Using SIESTA 5.4.2 with PBEsol, we determine the share of P replaced by As at which the volume per atom of Mg3P2 (Pn-3m) comes to 22.3 Å³, allowing a tolerance of 0.1 Å³. Runs are limited to 0, 25, 50, 75 and 100 %, and no intermediate settings are available.

We begin at 100 %, which gives 23.8 Å³. A value that is too high at the outermost setting leaves only one direction for the search. The next run therefore used 50 %, and the value obtained was 22.8 Å³. A linear estimate from the last two results places the target near 25 %. We therefore run at 25 %, the closest available setting, and obtain 22.3 Å³. This agrees with the target of 22.3 Å³ within the tolerance, and the search ends after three runs.